# RuPbO4 (Cmmm): pressure required for a target mean nearest-neighbour distance

For RuPbO4 (Cmmm), the aim is a mean nearest-neighbour distance of 2.0162 Å, within 0.0020 Å, by adjusting the pressure. Each run is calculated with MACE-MPA-0 in MACE. Calculations are available only at 0, 4, 8 and 12 GPa.

At 0 GPa, the first run yields 2.0227 Å. It is known that pressure usually brings the atoms closer together. As the current value is too high, the next run uses 4 GPa and gives 2.0115 Å. Neither 0 GPa nor 4 GPa, adjacent among the available settings, gives a result within the tolerance, although the target of 2.0162 Å lies between them. The better of the two is 4 GPa, with 2.0115 Å. A straight line through both results meets the target at roughly 2.3 GPa.